InAg3 (Cu3Au type): steering its Fermi velocity with the strain along [111] under uniaxial stress

For InAg3 (Cu3Au type), the goal is a Fermi velocity of 12.073 ×10⁵ m/s, with a tolerance of 0.020 ×10⁵ m/s. The setting to vary is the strain along [111] under uniaxial stress, and each run is a PBEsol calculation in FLEUR. These calculations start from structures that had already been relaxed with r2SCAN. The available runs cover 0, +1.2, +2.4 and +3.6 % and nothing in between.

Starting from 0 %, the calculation gives 12.403 ×10⁵ m/s. The search began at one boundary of the settings, where the value proved too high. Moving to the only side left, it tries +2.4 % and finds 12.206 ×10⁵ m/s. A linear estimate based on the last two runs lands at about +4.0 %, so the next run uses +3.6 %, the nearest available setting. It gives 12.083 ×10⁵ m/s. This lies close enough to the target to end the search.